## The biaxial strain in the (0001) plane at which TaAgN2 (R-3m) reaches a set band gap

The target is a band gap of 0.90 eV for TaAgN2 (R-3m), with a tolerance of 0.01 eV. The setting varied is the biaxial strain in the (0001) plane. Each run uses PBE in CP2K. The crystal structures had been relaxed with r2SCAN before these calculations. Calculations are available only at -1, 0, +1 and +2 %.

At 0 %, the first run gives 0.96 eV.

The result is too high. A single run cannot show the direction. The next run is at +1 %, and it gives 1.02 eV.

By a straight line through the last two results, the target lies at about −1.0 %. Of the available settings, −1 % is nearest. It yields 0.90 eV.

This value is close enough to the target. The search is complete.